Which of 9 crystals of space group Pmmn has a shear modulus of 27.0 GPa, within 3.0 GPa? I calculated the shear modulus with MACE-MPA-0 in MACE, one candidate at a time.

Earlier calculations already give the mean nearest-neighbour distance of each candidate, and I have collected them in the table below.

| candidate | mean nearest-neighbour distance (Å) |
|---|---|
| InAu2Sb | 2.85 |
| Ru3Sb | 2.73 |
| ScBO3 | 1.48 |
| NiPtGe | 2.40 |
| InPtSn | 2.80 |
| TiNi2Ge | 2.51 |
| Cu3Sn | 2.64 |
| SiGeSn2O8 | 1.88 |
| HfVN2 | 2.15 |

In earlier results for crystals of space group Pmmn, a larger mean nearest-neighbour distance is mostly paired with a lower shear modulus. I used that pattern to decide which candidate to try. I started with Ru3Sb, which gives 68.5 GPa. That is too high, so next comes a crystal with a larger mean nearest-neighbour distance: InAu2Sb, with 2.85 Å. It gives 14.6 GPa. The linear estimate from the last two results is a mean nearest-neighbour distance of about 2.82 Å. InPtSn, with 2.80 Å, is nearest among those left and gives 28.8 GPa. This is the crystal I was looking for, and the search ends after three runs.